For Na2GeO3 (Cmc2_1), the pressure giving a lattice parameter b of 5.935 Å within 0.020 Å is located by calculations with r2SCAN in VASP. Runs can be performed at 0, 5, 10 and 15 GPa, and at no other setting.

A first calculation at 0 GPa gives 6.208 Å.

It is known that pressure usually shortens the lattice parameters. As the value was too high, the search moved to 5 GPa, and the result was 6.073 Å.

The linear estimate from the last two runs is about 10.1 GPa. The run is made at 10 GPa, the nearest available setting, and gives 5.946 Å.

This is within the tolerance, and the search was stopped after three runs.